The electron affinity of films with (010) faces and the search for a target value

Goal: an electron affinity of 0.947 eV ± 0.100 eV among 12 films with (010) faces. Candidates are calculated one by one (HSE06@PBE, GPAW 26.7.0). Before these calculations, the structures were relaxed using r2SCAN.

From earlier calculations, the candidates have the following band gaps.

```
candidate         crystal structure    film  band gap (eV)
AlGaS3(010)                      Cc   6.4 Å           3.29
AlIn2As3(010)                  Imm2  12.6 Å           1.50
KClO3(010)                   P2_1/m  11.2 Å           6.90
MgCd2Te2Se(010)                  Cm   9.0 Å           2.52
BaSnS2(010)                  P2_1/c  12.1 Å           2.61
Ba3P4(010)                     Fdd2   9.2 Å           1.22
AlGaAsP(010)                     Cm   5.9 Å           1.08
Na3PN2O6(010)                  Imm2   5.2 Å           4.37
MgCd2C3N6(010)                 C2/m  10.3 Å           3.39
Al2In3As3P2(010)                 Cm   6.2 Å           1.24
PbSnS2(010)                    Amm2   6.1 Å           1.35
BiSI(010)                      Pnma   8.3 Å           2.93
```

Earlier results for films with (010) faces show that those with a larger band gap mostly have a smaller electron affinity. This guides the choice.

First: MgCd2Te2Se(010), giving 3.601 eV. Too high, hence KClO3(010), with band gap 6.90 eV, which is larger. It gives 0.903 eV. So this crystal is the one sought.